**Searching crystals that contain aluminium for a chosen minimum direct gap**

The search is for one of 12 crystals that contain aluminium with a minimum direct gap of 3.3 eV, give or take 0.1 eV. Each candidate is calculated in turn with AM05 in Quantum ESPRESSO. The atomic positions and cell shapes come from an earlier relaxation with PBEsol. Here is the known mean atomic mass for each candidate:

```
candidate	structure	mean atomic mass (u)
Al2GaInN4	P2/m	36.82
Al4InSb5	R3m	83.15
YAlO3	Imma	32.78
AlInAsP	R3m	61.92
Zn3AlInO6	R3m	39.45
La2ScAlO6	P4/mmm	44.58
YAl2GaN4	P-42m	33.58
ScAl2GaN4	Cm	28.08
AlGa3O6	R3	33.21
AlCuTe2	Pmn2_1	86.43
BaAl2SnO6	R32	40.60
ScAl2GaN4	P-42m	28.08
```

Previous results give us a rule of thumb for crystals that contain aluminium. When their mean atomic mass is higher, their minimum direct gap is mostly smaller, and this guides the choice.

Our first calculation, for AlInAsP, gives 0.8 eV.

That falls short of the target, which points to a lower mean atomic mass. The choice is ScAl2GaN4 (P-42m), with a mean atomic mass of 28.08 u, and it comes out at 3.3 eV.

This is the crystal we were looking for.